Question: at which biaxial strain in the (010) plane does the density of Si2GeO6 (C222) reach 2.831 g/cm³, within 0.004 g/cm³? We answer this with PBE+D3(BJ) calculations in CP2K 2026.2. Only the settings -2, -1, 0, +1 and +2 % are available for runs.

The search begins at -2 %, with a result of 2.879 g/cm³.

So far the result is too high. From physics, stretching a crystal usually lowers its density. The next setting is chosen on the side this points to. 0 % gives 2.834 g/cm³.

This matches 2.831 g/cm³ within the tolerance. No further runs are needed.